Exercise: screening crystals of space group C2/m by minimum direct gap

Calculations with mBJ in VASP 6.6.1, one candidate at a time, are used to find which of 11 crystals of space group C2/m has a minimum direct gap of 4.82 eV, within 0.20 eV. Before these calculations, the structures were relaxed with a different method, r2SCAN.

The table below lists the candidates with their mean atomic mass, which is already known.

```
candidate	mean atomic mass (u)
Cd8Se5S3	87
MgAs2O6	30
Ge3SnO8	39
Zn2Pb3Te4Se	134
TaAlO4	45
GaInO3	47
Zr3SnO8	43
La2YAlO6	49
NaN3	16
AlGa2Ag3O6	49
La2ScAlO6	45
```

We can be guided by a trend seen before in crystals of space group C2/m: those with a higher mean atomic mass mostly have a smaller minimum direct gap. The first candidate is AlGa2Ag3O6, and its minimum direct gap comes out as 2.04 eV. Too low. We therefore choose NaN3, whose mean atomic mass is lower (16 u), and find 5.72 eV. A straight line through the last two results puts the target at a mean atomic mass of about 24 u. Of the remaining crystals, MgAs2O6 comes nearest (30 u), and it gives 4.82 eV. The answer is MgAs2O6, at 4.82 eV, found after three runs.